## Matching a required electron affinity among films that contain sulfur

Task: find which of 9 films that contain sulfur has an electron affinity of 5.1 eV, within 0.1 eV. Electron affinity is calculated one candidate at a time with PBE in CP2K 2026.2. All structures had been relaxed with PBEsol before these calculations. The candidates and their band gaps, from earlier calculations:

```
candidate        crystal structure                     film  band gap (eV)
AgBiS2(11-20)                 R-3m                    4.0 Å           1.36
Pb4TeSe2S(110)                P4mm                    9.2 Å           0.49
PdPtS2(110)                   Pmm2                   12.1 Å           0.21
Hg2SeS(010)                     Cm                    8.5 Å           0.94
SrMgS2(001)                      –  10 Å, Sr at the surface           2.16
Ag3PS4(100)                 Pmn2_1                    3.8 Å           1.80
Na2S(001)                     Pnma                    4.2 Å           1.69
Pb5Se2S3(11-20)               R-3m                    8.5 Å           1.18
MgPbSeS(11-20)                 R3m                    6.0 Å           0.85
```

The choice is guided by earlier results for films that contain sulfur: where the band gap is larger, the electron affinity is mostly smaller.

The search starts with MgPbSeS(11-20): electron affinity is 3.6 eV.

To raise the value, PdPtS2(110) (band gap 0.21 eV, so smaller) is tried: 5.1 eV.

The result lies within the tolerance, so the search stops at this crystal.